Which of 8 crystals with the zinc-blende structure comes to a bulk modulus of 182.99 GPa, within 1.00 GPa, was determined through successive SevenNet-0 calculations in SevenNet, one candidate per run. For each candidate, the volume per atom had already been calculated. These values are as follows.

| candidate | volume per atom (Å³) |
|---|---|
| CdSe | 30.0 |
| GaN | 11.7 |
| MgTe | 34.5 |
| GeSn | 30.0 |
| InSb | 36.5 |
| GaAs | 23.8 |
| GaP | 20.9 |
| ZnS | 20.2 |

Among crystals with the zinc-blende structure, a larger volume per atom has in earlier results mostly gone with a lower bulk modulus, which served as a guide in choosing the next candidate.

Starting with ZnS, the calculation gives a bulk modulus of 71.47 GPa.

The result lies below the target, and the search moves to a smaller volume per atom. For GaN (11.7 Å³) the calculation yields 183.44 GPa.

This crystal is therefore the one that was sought, and the search ended there.